Finding the biaxial strain in the (10-10) plane at which LiNbO2 (P6_3/mmc) reaches a wanted volume per atom

We look for the biaxial strain in the (10-10) plane at which LiNbO2 (P6_3/mmc) has a volume per atom of 9.704 Å³ (to within 0.030 Å³), using PBEsol in the unnamed plane-wave code. Runs can be performed at -2, -1, 0, +1 and +2 %, but not at any intermediate setting.

The first calculation, at 0 %, yields 9.410 Å³. Given that stretching a crystal usually gives it more volume, we step from a result that is too low to +2 %. There we find 9.721 Å³. This is within the tolerance, so the search ends here after two runs. To hit 9.704 Å³ exactly, interpolation suggests a setting of about +1.89 %.